The question is at which share of Sc replaced by Y the longitudinal speed of sound of ScN (rock salt) reaches 10.2 km/s, within 0.1 km/s. Calculations with r2SCAN+rVV10 in VASP answer it. Calculations are available only at 0, 25, 50, 75 and 100 %, so the answer must be chosen from these settings.

The first run, at 100 %, gives 7.7 km/s. The opening run, at the outermost setting, returned a value that is too low. The remaining candidates all lie on one side of it, so 75 % follows, with a result of 8.1 km/s. Moving on in the same direction to 50 % gives 8.6 km/s, since the previous step had not gone far enough. The change was in the right direction yet fell short, and 25 % is tried next, with 9.3 km/s as the result. Still short of the target, the search continues in the same direction at 0 %, which yields 10.2 km/s. With this result inside the tolerance, the search stops.